I wanted to know at which biaxial strain in the (0001) plane the minimum direct gap of SiC (P6_3mc) would come to 3.13 eV, within 0.02 eV. This was worked out with PBEsol calculations in FLEUR MaX-R8.1. The only settings at which runs could be carried out were -4.5, -3, -1.5 and 0 %.

At -3 %, the first calculation gave 3.09 eV.

The value was below the target. Since one run could not show the direction, a second run was made at -1.5 %, which gave 3.18 eV.

Although the target of 3.13 eV fell between the results of -3 % and -1.5 %, neither of these neighbouring settings came within the tolerance, so the search found no setting. The nearest result was 3.09 eV, obtained with -3 %. Linear interpolation placed the target at roughly -2.3 %.